## Finding a crystal with a set mean nearest-neighbour distance among crystals of space group Cm

Goal: find, among 8 crystals of space group Cm, a crystal whose mean nearest-neighbour distance is 1.93 Å give or take 0.02 Å. Method: PET-OMAD-S, code: UPET, one crystal per run. We have the mean atomic mass for all candidates in hand. Here it is.

```
candidate      mean atomic mass (u)
Al4Ga3InAs2P6                    48
W3Mo5N8                          71
TaWSi2Ge2                        94
Ge2SnS3                          60
AlGa2InS6                        47
Al5In2As6P                       60
TiSiC2                           25
Al2GaN3                          28
```

For crystals of space group Cm, earlier results show a mean nearest-neighbour distance that is mostly larger where the mean atomic mass is higher. We let this guide which candidate to try.

Our first calculation is for Al4Ga3InAs2P6: 2.38 Å. To bring the value down we choose a lower mean atomic mass: TiSiC2 has 25 u and gives 1.92 Å. This is within the tolerance, so the search ends with this crystal after two runs.